Screening of crystals that contain tungsten for a given Young's modulus

Calculations with PET-MAD-S 1.6 in UPET were used to find which of 14 crystals that contain tungsten has a Young's modulus of 280.48 GPa, within 10.00 GPa. We calculated one candidate at a time. The formation energy of each candidate is known from earlier calculations and is listed below.

```json
[
  {"candidate": "WS3", "structure": "P6/mmm", "formation energy (eV/atom)": -0.1551},
  {"candidate": "Zr2HfW3N6", "structure": "P3", "formation energy (eV/atom)": -1.0764},
  {"candidate": "W2Si3Ge", "structure": "P4mm", "formation energy (eV/atom)": -0.1836},
  {"candidate": "W2MoSiC2", "structure": "Amm2", "formation energy (eV/atom)": -0.0510},
  {"candidate": "NbWC2", "structure": "P4/mmm", "formation energy (eV/atom)": -0.2146},
  {"candidate": "W3MoSi7Ge", "structure": "Cm", "formation energy (eV/atom)": -0.2911},
  {"candidate": "Ti3W5", "structure": "Im-3m", "formation energy (eV/atom)": -0.0472},
  {"candidate": "HfWSi", "structure": "P3m1", "formation energy (eV/atom)": 0.0456},
  {"candidate": "HfW2SnTe8", "structure": "C2/m", "formation energy (eV/atom)": -0.1989},
  {"candidate": "HfNb2WN4", "structure": "P-6m2", "formation energy (eV/atom)": -1.1509},
  {"candidate": "RbWN2F", "structure": "P4/mmm", "formation energy (eV/atom)": -0.9352},
  {"candidate": "ReW3", "structure": "P2/m", "formation energy (eV/atom)": 0.0266},
  {"candidate": "HfW2MoN4", "structure": "P-3m1", "formation energy (eV/atom)": -0.6228},
  {"candidate": "Nb3Al2W3", "structure": "Pmm2", "formation energy (eV/atom)": -0.1427}
]
```

The search is guided by a trend seen in earlier results for crystals that contain tungsten. In these, a higher formation energy is mostly accompanied by a lower Young's modulus.

For the first candidate, HfW2MoN4, the Young's modulus came out as 471.58 GPa. Since the value was above the target, we chose a crystal with a higher formation energy. The choice was ReW3, at 0.0266 eV/atom, which gave 286.58 GPa. It is therefore the crystal that was looked for. The search required two runs.